At what share of Ga replaced by In is the shear modulus of GaSb (zinc blende) equal to 26 GPa, within 1 GPa? We answer with PBEsol runs in VASP 6.6.1. Only the settings 0, 25, 50, 75 and 100 % can be used for runs.

Start at 50 %: the result is 23 GPa. One run below the target fixes no direction, so a second is made at 100 %, giving 20 GPa. Wrong direction. Going to 25 %, on the other side, gives 26 GPa. Close enough to 26 GPa, within the tolerance. Done.